# How to find the thickness of a film with (10-10) faces that gives W2Mo (P-3m1) a wanted density of states near the Fermi level

Here we search for the thickness of a film with (10-10) faces that gives W2Mo (P-3m1) a density of states near the Fermi level of 0.59 states/eV per atom, with a tolerance of 0.02 states/eV per atom, by running LDA calculations in Quantum ESPRESSO. Runs are available at 3.8, 7.7, 11.5 and 15.4 Å and at no other settings.

To begin, we try 11.5 Å. The result is 0.66 states/eV per atom. That is too high. With one run we cannot yet tell which way to go, so we try 3.8 Å next and get 1.03 states/eV per atom. Since the value moved away from the target, we switch direction and run at 15.4 Å, which gives 0.60 states/eV per atom. We are now close enough to the target of 0.59 states/eV per atom, and the search is complete after three runs.